### Which of the crystals of space group C2 has the wanted transverse speed of sound

Which of 12 crystals of space group C2 has a transverse speed of sound of 2.81 km/s, within 0.05 km/s? The transverse speed of sound is calculated for one candidate at a time with EAM in LAMMPS.

Each candidate is listed below with its mean atomic mass, which is already known.

| candidate | mean atomic mass (u) |
|---|---|
| Co4Ag | 68.72 |
| AgAu2Pt3 | 181.17 |
| CoCu | 61.24 |
| Pd3Pt5Mo4 | 139.87 |
| Ag3Au2Pt | 152.10 |
| W3Mo5 | 128.91 |
| Co3NiCu4 | 61.21 |
| CoNi3Pd2 | 74.64 |
| Pd5Pt3Mo4 | 125.10 |
| FeNi2Pd2Pt | 96.86 |
| CoNiCu | 60.39 |
| Pd7PtMo4 | 110.32 |

For crystals of space group C2, the transverse speed of sound mostly falls as the mean atomic mass rises. Earlier results show this. The choice of the next candidate follows it. The first candidate is Pd7PtMo4. Its transverse speed of sound comes out at 1.46 km/s. This is too low. A crystal with a lower mean atomic mass is next: CoNiCu, with 60.39 u. It gives 2.83 km/s. The crystal meets the target. No further candidates are needed.